Runs with r2SCAN in the unnamed code were made to find the pressure at which Sn6As3P (R-3m) had a lattice parameter c of 11.608 Å, within 0.005 Å. The set of settings at which runs could be made was restricted to 0, 0.5, 1 and 2 GPa.

A first calculation was made at 0 GPa. The result was 11.702 Å. The run left the value too high. As pressure usually shortens the lattice parameters, the setting was moved to 1 GPa, and the result was 11.657 Å. The last two runs, joined by a straight line, pointed to about 2.09 GPa. At 2 GPa, the closest available setting, the result was 11.609 Å. This value was accepted as within the tolerance, which ended the search.